**Choosing the pressure that gives Si3C2 (Imm2) a target change in volume per atom**

We search for the pressure that gives Si3C2 (Imm2) a change in volume per atom of -7.180 % within 0.400 %. The change in volume per atom is calculated with PET-MAD-S 1.6 in UPET 0.3.1. Only the settings 5, 10, 15 and 20 GPa are available for calculation.

The search starts at 20 GPa, which gives -14.391 %.

A value that is too low at the end of the range leaves only one direction open. This was the case for the first run. The next run used 15 GPa. The calculation gave -12.306 %.

A straight line through the last two runs reaches the target at about 2.7 GPa. The nearest available setting is 5 GPa, which gives -7.185 %.

This result matches the target of -7.180 % within the tolerance. The search ends here, after three runs.